For NbMoSeS3 (P3m1), the question is what pressure gives a mean nearest-neighbour distance of 2.449 Å, within 0.001 Å. Runs at different settings were calculated in GPAW with r2SCAN+D3(BJ). Calculations can only be carried out at the following settings: 0, 1.5, 3 and 6 GPa.

The first run, at 0 GPa, gives 2.456 Å. Because pressure usually brings the atoms closer together, and the value at this point is too high, it makes sense to move to 3 GPa. This run gave 2.443 Å.

A linear estimate from the last two runs gives about 1.6 GPa. The next run is therefore made at 1.5 GPa, the nearest available setting, and gives 2.449 Å. This is within the tolerance of the target, so the search ends here.